## Which of the films that contain sulfur reaches the wanted electron affinity

The aim here is to find which of 11 films that contain sulfur has an electron affinity of 3.36 eV within 0.10 eV, calculating the electron affinity with r2SCAN in GPAW for one candidate at a time.

Previous calculations supply the band gap for all candidates, listed in the table that follows.

```json
[
  {"candidate": "Cd3Se2S(010)", "crystal structure": "Cmc2_1", "film": "3.7 Å", "band gap (eV)": 2.2},
  {"candidate": "KBiS2(11-20)", "crystal structure": "R-3m", "film": "4.2 Å", "band gap (eV)": 2.7},
  {"candidate": "BPS4(100)", "crystal structure": "I-4", "film": "5.3 Å", "band gap (eV)": 2.7},
  {"candidate": "HfTiS4(010)", "crystal structure": "Pc", "film": "6.2 Å", "band gap (eV)": 1.5},
  {"candidate": "SrS(001)", "crystal structure": "rock salt", "film": "9.0 Å", "band gap (eV)": 3.1},
  {"candidate": "Cs2S3(100)", "crystal structure": "Cmc2_1", "film": "7.6 Å", "band gap (eV)": 2.0},
  {"candidate": "MgBeHgS3(11-20)", "crystal structure": "P3m1", "film": "7.7 Å", "band gap (eV)": 2.4},
  {"candidate": "KSbS2(001)", "crystal structure": "C2/c", "film": "5.8 Å", "band gap (eV)": 1.7},
  {"candidate": "LiCuS(11-20)", "crystal structure": "P6_3/mmc", "film": "9.7 Å", "band gap (eV)": 2.5},
  {"candidate": "Cd5Se4S(100)", "crystal structure": "Immm", "film": "7.9 Å", "band gap (eV)": 0.5},
  {"candidate": "Cu2GeTeS2(100)", "crystal structure": "Imm2", "film": "3.9 Å", "band gap (eV)": 0.7}
]
```

Earlier results for films that contain sulfur show that those with a larger band gap mostly have a smaller electron affinity, and this guided the choice of candidates.

The first calculation, for Cs2S3(100), gives an electron affinity of 2.23 eV. The value is too low, which points to a crystal with a smaller band gap, and HfTiS4(010), whose band gap is 1.5 eV, yields 5.39 eV. From a straight line through the last two results, the target should lie at a band gap of about 1.8 eV. Among the remaining crystals, KSbS2(001), at 1.7 eV, is closest and gives 3.31 eV. That matches 3.36 eV within the tolerance, so this crystal is the one being looked for.